The substitution energy should be 1.665 eV, within 0.200 eV. Candidates: 8 indium-doped crystals, calculated in turn with r2SCAN in the unnamed code.

Earlier calculations give the distance to the site's neighbours of each candidate:

\begin{tabular}{lrrr}
\hline
candidate & crystal structure & defect & mean distance to neighbours (Å) \\
\hline
TaSiC2 & P3m1 & In-doped, cell of 48 atoms & 2.171 \\
TiRuO4 & Cmmm & In-doped, cell of 24 atoms & 2.126 \\
TiZnO3 & R3c & In-doped, cell of 40 atoms & 2.168 \\
Mg2Zn4Te3S3 & Cm & In-doped, cell of 36 atoms & 2.687 \\
Pt2SiGe & Pm & In-doped, cell of 32 atoms & 2.774 \\
SrZrO3 & Pnma & In-doped, cell of 40 atoms & 2.146 \\
Mg2Zn3S5 & R3m & In-doped, cell of 40 atoms & 2.608 \\
Si2Ge & Cm & In-doped, cell of 24 atoms & 2.546 \\
\hline
\end{tabular}

The choice of candidates follows a trend seen earlier for indium-doped crystals. Those with a larger distance to the site's neighbours mostly have a lower substitution energy.

The search starts at In-doped TaSiC2, which gives a substitution energy of 2.641 eV. The result is too high. Moving to a larger distance to the site's neighbours, In-doped Mg2Zn3S5 at 2.608 Å gives 3.233 eV. The rule of thumb fails for In-doped Mg2Zn3S5: its result moved away from the target. So distance to the site's neighbours is not the only factor. The search goes on. To bring the value down, In-doped Pt2SiGe is chosen for its larger distance to the site's neighbours (2.774 Å). Result: -0.288 eV. From the last two results on a straight line, the target lies at about 2.682 Å in distance to the site's neighbours. The run on In-doped Mg2Zn4Te3S3 (2.687 Å) gives 1.714 eV. This crystal meets the target within the tolerance. The search stops here.